Among 12 films with (100) faces, the aim is one with an electron affinity of 3.29 eV, give or take 0.10 eV. The electron affinity is calculated with r2SCAN in GPAW 26.7.0 for one candidate after another. As a starting point, here is the band gap of each candidate from earlier calculations.

| candidate | crystal structure | film | band gap (eV) |
|---|---|---|---|
| NaBF4(100) | Cmcm | 6.8 Å | 8.9 |
| Hg3Te2Se(100) | I-4m2 | 4.5 Å | 1.3 |
| Al2InP3(100) | Imm2 | 7.9 Å | 1.8 |
| ZrO2(100) | P4_2/mnm | 9.7 Å | 4.5 |
| YClO(100) | P4/nmm | 9.7 Å | 4.9 |
| Cs2S3(100) | Cmc2_1 | 15.1 Å | 1.7 |
| AlGa2As3(100) | Imm2 | 6.0 Å | 0.6 |
| Si2Ge(100) | Imm2 | 7.8 Å, H-capped | 1.4 |
| HfSnO4(100) | Cmmm | 13.4 Å | 2.0 |
| BaH2(100) | Pnma | 13.3 Å | 3.2 |
| ZrSO(100) | P4/nmm | 3.6 Å | 2.4 |
| SiO2(100) | rutile | 10.5 Å | 5.7 |

Earlier results for films with (100) faces show that those with a larger band gap mostly have a smaller electron affinity, which helps guide the choice. To begin, ZrO2(100) is calculated. Its electron affinity is 3.41 eV. Too high, then. Next is SiO2(100), whose band gap of 5.7 eV is larger, and it yields 3.34 eV. This is the crystal the search was looking for, found after two runs.